Target: a transverse strain of 0.4 % (tolerance 0.1 %) for Nb2Co2SiGe (P-4m2), to be reached by adjusting the strain along [001] under uniaxial stress. Method MACE-MPA-0, code MACE. The available settings are -2.4, -1.2, +1.2 and +2.4 %, and runs at any other setting are not possible.

A first calculation at −2.4 % yields 0.8 %.

A crystal that is stretched in one direction usually shrinks across it. With the value too high, −1.2 % is the next setting, and it yields 0.4 %.

That meets the target of 0.4 %. Search complete.